### Locating a crystal with a given band gap among crystals of space group I-4 that contain selenium

The task is to find, among 12 crystals of space group I-4 that contain selenium, a crystal whose band gap is 0.92 eV to within 0.08 eV. Candidates are computed one by one with LDA in SIESTA 5.4.2. The candidates and their known mean atomic masses are as follows.

| candidate | mean atomic mass (u) |
|---|---|
| CuAgHgSnSe4 | 100.83 |
| NaGa2AgSe4 | 73.27 |
| ZnAlGaSe4 | 68.28 |
| LiGeBSe4 | 58.04 |
| Cd5Te4Se | 115.14 |
| ZnGaInSe4 | 80.83 |
| GaInCu2Se4 | 78.44 |
| AlGaCu2Se4 | 67.46 |
| ZnAl2Se4 | 62.18 |
| NaAl2AgSe4 | 62.59 |
| ZnIn2Se4 | 87.27 |
| ZnGa2Se4 | 74.39 |

For crystals of space group I-4 that contain selenium, previous results suggest that the band gap is mostly smaller where the mean atomic mass is higher. The choice is guided by this. Our first choice is ZnGaInSe4. Its band gap is 1.08 eV. The value exceeds the target, so we turn to a crystal with a higher mean atomic mass. For ZnIn2Se4, at 87.27 u, the result is 0.85 eV. This is the crystal we were looking for, and the search ends here.